Target: a mean nearest-neighbour distance of 2.9309 Å for InCdAgSb2 (Cmc2_1), within 0.0020 Å. Variable: biaxial strain in the (001) plane. Method: PBE in VASP. The set of possible settings is fixed. It consists of -1, 0, +1 and +2 %.

Start at +2 %. Result: 2.9557 Å. Because stretching a crystal usually moves its atoms apart and the current value is too high, the next setting to try is 0 %. This yields 2.9352 Å. The step was in the right direction. It was too small. At -1 % the value is 2.9241 Å. No setting reaches 2.9309 Å within the tolerance. The two neighbouring settings -1 % and 0 % give results on either side of it. Of these, 0 % is closer, with 2.9352 Å. Drawing a straight line between the results gives roughly -0.4 %.